The question is at which strain along [0001] under uniaxial stress the band gap of YSc2In2N5 (R3m) reaches 1.566 eV, within 0.010 eV. I answered it with calculations using r2SCAN+rVV10 in VASP. Structures came from an earlier relaxation with r2SCAN. Runs were only possible at 0, +0.75, +1.5 and +2.25 %, so the answer is limited to those points.

The first run, at +1.5 %, gives 1.496 eV. The result falls short, but one point can't tell which way to move. At +2.25 %, the second run gives 1.447 eV. A straight line through the last two runs reaches the target at about +0.43 %. The nearest available setting is +0.75 %, which gives 1.544 eV. Still short of the target after a step the right way, so the run goes on to 0 %. It gives 1.592 eV. Since 0 % and +0.75 % are adjacent settings and their results straddle 1.566 eV without either landing within tolerance, there is nothing more to try. The nearest is +0.75 %, giving 1.544 eV. Drawing a straight line between the two gives about +0.41 %.